We want the biaxial strain in the (100) plane at which ReW (Cmmm) has a density of 19.44 g/cm³. A tolerance of 0.02 g/cm³ is allowed. The runs use SevenNet-l3i5 in SevenNet. The setting is limited to a fixed set. It can take -2, -1, 0, +1 and +2 %, and nothing in between.

The first run is at 0 %. It gives 19.63 g/cm³. We try +1 % next, because the value is too high and stretching a crystal usually lowers its density. The run gives 19.54 g/cm³.

The last two runs define a straight line. It meets the target at roughly +2.1 %. At +2 %, the nearest setting, we get 19.44 g/cm³. Close enough. The search stops after three runs.

The table sums up the runs. The rows follow the order of calculation.

```
strain (%)  density (g/cm³)
0                     19.63
1                     19.54
2                     19.44
```